Which of 13 crystals that contain zirconium has a bulk modulus of 178 GPa, within 5 GPa? Candidates are calculated one after another with PET-OMat-S, run in UPET.

Earlier calculations give the following values of mean nearest-neighbour distance for the candidates.

```
candidate,mean nearest-neighbour distance (Å)
Zr2Ti2CoPt (C2/m),2.704
Zr5CN4 (R-3m),2.299
ZrVC2 (P-6m2),2.137
ZrFePdSi2 (I-4m2),2.463
ZrHfSi2 (P2_1/m),2.598
ZrAs (P6_3/mmc),2.712
ZrVN2 (P3m1),2.168
ZrNb4C2N3 (P-6m2),2.250
ZrTiCr2N4 (P4/mmm),2.086
Zr4Si3Ge (P2/m),2.727
ZrHf2B2C (P3m1),2.362
LiZr2S4 (C2/m),2.580
ZrTiSiGe (Pmmm),2.700
```

Previous results for crystals that contain zirconium indicate that a larger mean nearest-neighbour distance mostly comes with a lower bulk modulus. Candidates were chosen with this in mind.

1. A first calculation, for ZrNb4C2N3, gives 266 GPa.
2. The result is too high, so a crystal with a larger mean nearest-neighbour distance is taken next: ZrHfSi2, with 2.598 Å. It gives 144 GPa.
3. Linear estimate: a mean nearest-neighbour distance of about 2.501 Å. Nearest remaining candidate: ZrFePdSi2, at 2.463 Å. Result: 166 GPa.
4. A straight line through the last two results puts the target at a mean nearest-neighbour distance of about 2.389 Å. Of those left, ZrHf2B2C comes nearest (2.362 Å) and gives 181 GPa.

This crystal is the one sought, and the search ends.